Among 10 selenium-doped crystals, one with a maximum gap near the Fermi level within 0.05 eV of 1.23 eV is sought. Calculations are performed with r2SCAN in the unnamed code for a single candidate at a time. Values of the distance to the site's neighbours from earlier calculations are listed below for all candidates.

| candidate | crystal structure | defect | mean distance to neighbours (Å) |
|---|---|---|---|
| GeN2 | Pa-3 | Se-doped, cell of 24 atoms | 1.78 |
| SrAl4O7 | C2/c | Se-doped, cell of 24 atoms | 2.37 |
| InSb | zinc blende | Se-doped, cell of 32 atoms | 2.88 |
| Ba2In2O5 | Ima2 | Se-doped, cell of 36 atoms | 2.52 |
| Ag3AsS4 | Pmn2_1 | Se-doped, cell of 32 atoms | 2.60 |
| CuScO2 | P6_3/mmc | Se-doped, cell of 32 atoms | 2.26 |
| ZnSnP2 | I-42d | Se-doped, cell of 40 atoms | 2.56 |
| MgZn2Cd2S5 | R3m | Se-doped, cell of 40 atoms | 2.49 |
| BeCd3S4 | P-43m | Se-doped, cell of 32 atoms | 2.29 |
| WO3 | P4/nmm | Se-doped, cell of 32 atoms | 1.74 |

Since earlier results for selenium-doped crystals show a smaller maximum gap near the Fermi level mostly where the distance to the site's neighbours is larger, the candidates are chosen with this in view. The first candidate is Se-doped ZnSnP2, with a calculated maximum gap near the Fermi level of 0.95 eV. Since the result is too low, the search moves to a smaller distance to the site's neighbours. The candidate Se-doped MgZn2Cd2S5, whose distance to the site's neighbours is 2.49 Å, gives 2.07 eV. Drawing a straight line through the two most recent results, one expects the target at a distance to the site's neighbours of roughly 2.54 Å. Among those left, Se-doped Ba2In2O5 (2.52 Å) is nearest, and its result is 1.22 eV. The search among the crystals is therefore complete, with this crystal meeting the target of 1.23 eV.